At what share of N replaced by As does AlN (wurtzite) arrive at a median optical transition energy of 8.57 eV, give or take 0.20 eV? The search below answers this with SG4 calculations in VASP 6.6.1. Runs are available at 0, 16.7, 50, 83.3 and 100 % and at no other settings.

Starting at 16.7 %, the calculation returns 6.60 eV. This result is below the target, and one run alone cannot show which way the setting should move, so the next run is made at 0 %, giving 8.53 eV. With 8.53 eV at 0 %, the target is met, and the search ends after two runs.